The aim here is to find the pressure at which CuO2 (Fd-3m) has a mean nearest-neighbour distance of 1.934 Å, within 0.001 Å. The calculations use SevenNet-0 in SevenNet 0.13.0. Keep in mind that results exist only at 0, 2, 4 and 8 GPa.

We start at 0 GPa, which gives 1.941 Å. The value so far is too high. Since pressure usually brings the atoms closer together, the next setting to try is 2 GPa, which gives 1.934 Å. This is close enough to the target of 1.934 Å, and the search ends after two runs.